**Films that contain tin: selection by ionisation energy**

The ionisation energy of 13 films that contain tin is calculated one by one with HSE06@PBE (GPAW) until one reaches 7.11 eV within 0.10 eV. Relaxation was done separately, with PBE. Known values of band gap from previous calculations, per candidate:

| candidate | crystal structure | film | band gap (eV) |
|---|---|---|---|
| GeSn2Te2Se(010) | P2_1/m | 4.3 Å | 1.26 |
| Mg2Zn3SnSe3S3(10-10) | P31m | 12.1 Å | 2.16 |
| SnC(110) | zinc blende | 3.6 Å, H-capped | 3.77 |
| SnPbO2(11-20) | R3m | 5.7 Å | 1.72 |
| Ge4SnTe4S(010) | Cm | 6.3 Å | 1.03 |
| CdSnO3(100) | C2/m | 11.6 Å | 2.14 |
| Cd2SnF6(100) | I4/mmm | 4.0 Å | 3.01 |
| SnS(010) | Pnma | 8.0 Å | 1.57 |
| Zr2SnO6(010) | – | 8 Å, Sn at the surface | 3.26 |
| SnF2(001) | P4_12_12 | 10.6 Å | 4.37 |
| SnO2(100) | rutile | 9.7 Å | 2.97 |
| SiGe2Sn(110) | I-42d | 6.3 Å, H-capped | 1.83 |
| Si5Sn(11-20) | P3m1 | 6.0 Å, H-capped | 2.11 |

Among films that contain tin, those with a larger band gap have mostly had a higher ionisation energy in earlier results, so the search uses band gap as a guide. Run 1, GeSn2Te2Se(010): ionisation energy 4.96 eV. This is too low, so the next candidate has a larger band gap: Cd2SnF6(100), with 3.01 eV. It gives 6.86 eV. A line through the last two points gives band gap near 3.24 eV. Zr2SnO6(010), at 3.26 eV, is nearest. Result 7.17 eV. That meets the target of 7.11 eV, so this crystal is the one looked for. Stopped after three runs.